### Tuning the density of AlWS4 (Cmmm) by share of S replaced by Se

My aim in this section is to find the share of S replaced by Se at which AlWS4 (Cmmm) attains a density of 5.940 g/cm³, to within 0.080 g/cm³. The calculations were done with PBEsol, using the unnamed plane-wave code. The available data are limited to the settings 0, 25, 50, 75 and 100 %.

At 0 %, the starting point, the result is 5.048 g/cm³.

I began at one end of the range of settings, and the result there was too low. All remaining candidates lie on the opposite side, so the second run uses 25 %. It gives 5.526 g/cm³.

A straight line through the last two runs reaches the target at about 47 %. The nearest available setting is 50 %, and there I obtain 5.960 g/cm³.

With this result inside the tolerance, no further runs are needed. The search took three runs.